The question is which of 13 crystals that contain caesium has a maximum zone-centre phonon frequency without LO shift of 410.66 cm⁻¹, within 30.00 cm⁻¹. I calculated the maximum zone-centre phonon frequency without LO shift one candidate at a time with PBEsol in VASP. I collected the mean nearest-neighbour distance of the candidates from earlier calculations in this table:

| candidate | structure | mean nearest-neighbour distance (Å) |
|---|---|---|
| CsClO3 | Pnma | 1.8229 |
| CsK2Bi | Heusler | 3.7687 |
| CsCuO2 | Cmcm | 2.0968 |
| CsNaPb2Br6 | P4/mmm | 3.1569 |
| Cs2PtCl6 | Fm-3m | 2.6090 |
| Cs2WCl6 | Fm-3m | 2.6366 |
| Cs2TiAg2S4 | P4_2/mcm | 2.6160 |
| Cs2Al2Sb2O7 | P-3m1 | 1.9996 |
| CsS3Cl | R3m | 2.5262 |
| CsCaI2Br | Pmmm | 3.1722 |
| CsNa2As | Heusler | 3.3191 |
| Cs2AgBiBr6 | Fm-3m | 3.0020 |
| CsNaGeF6 | F-43m | 2.0233 |

For crystals that contain caesium, earlier results show that those with a larger mean nearest-neighbour distance mostly have a lower maximum zone-centre phonon frequency without LO shift, so I used that to guide the choice.

The first run, on CsK2Bi, gives 105.26 cm⁻¹. That is too low. The next candidate has a smaller mean nearest-neighbour distance. It is CsNaPb2Br6, at 3.1569 Å, and it gives 163.24 cm⁻¹. The value is too low, so Cs2WCl6 is tried next for its smaller mean nearest-neighbour distance of 2.6366 Å. It gives 341.31 cm⁻¹. A linear estimate from the last two results gives a mean nearest-neighbour distance of roughly 2.4340 Å, so I went with CsS3Cl (2.5262 Å), the closest left, and got 511.61 cm⁻¹. With the value too high, the next candidate is Cs2TiAg2S4, with a larger mean nearest-neighbour distance (2.6160 Å). It yields 425.40 cm⁻¹. That matches 410.66 cm⁻¹, so this is the crystal I was after, found in five runs.